Goal: find which of 14 films that contain hafnium has an ionisation energy of 7.6 eV, within 0.1 eV. The ionisation energy is calculated for one candidate at a time with r2SCAN in VASP 6.6.1.

Each candidate and its band gap, computed earlier:

| candidate | crystal structure | film | band gap (eV) |
|---|---|---|---|
| ZrHfO4(010) | Pmmn | 5.4 Å | 3.003 |
| HfSi4C5(100) | I-4 | 7.1 Å | 0.156 |
| Hf2N2O(001) | C2/c | 7.2 Å | 3.505 |
| HfTiO4(100) | Pmma | 5.8 Å | 2.715 |
| Sr2HfSnO6(100) | I4/m | 11.4 Å | 3.243 |
| HfO2(001) | Pbca | 15.2 Å | 4.249 |
| HfSnO4(010) | Pnc2 | 9.8 Å | 2.942 |
| HfSnS4(110) | Imma | 10.4 Å | 1.431 |
| HfTiSe4(010) | P2_1/m | 7.7 Å | 1.004 |
| BaHfAs2(11-20) | R-3m | 4.0 Å | 1.304 |
| HfNbO4(100) | P-42_1m | 9.6 Å | 0.555 |
| Sc2HfGeO7(010) | Cm | 4.4 Å | 3.822 |
| HfSiO4(110) | I4_1/amd | 4.6 Å | 4.574 |
| Na2HfZnO4(010) | C2/m | 7.8 Å | 2.051 |

Guide for the choice: in earlier results for films that contain hafnium, band gap and ionisation energy mostly rise together, a larger band gap with a higher ionisation energy.

Starting with Sc2HfGeO7(010): 6.0 eV. To raise the result, the next crystal has a larger band gap: HfSiO4(110), at 4.574 eV. Its calculation gives 8.2 eV. Linear estimate from the last two results: a band gap of about 4.369 eV. Next is HfO2(001) (4.249 eV), the closest left, with 7.6 eV. Found after three runs: this crystal is within the tolerance of the target value.